This section finds the pressure at which NaBr (rock salt) has a band gap of 4.241 eV, within 0.020 eV. The runs use PBEsol in Quantum ESPRESSO 7.5. Runs are available only at 0, 1.5, 3 and 4.5 GPa.

The first setting is 0 GPa. It gives 4.073 eV.

Too low a result at the end of the range leaves only one direction open. The first run gave such a result. The next run therefore uses 3 GPa. It yields 4.411 eV.

By a linear estimate from the last two runs, the target lies at about 1.5 GPa. The next run is at 1.5 GPa, the closest setting. It gives 4.254 eV.

That is within the tolerance, so no further run is needed.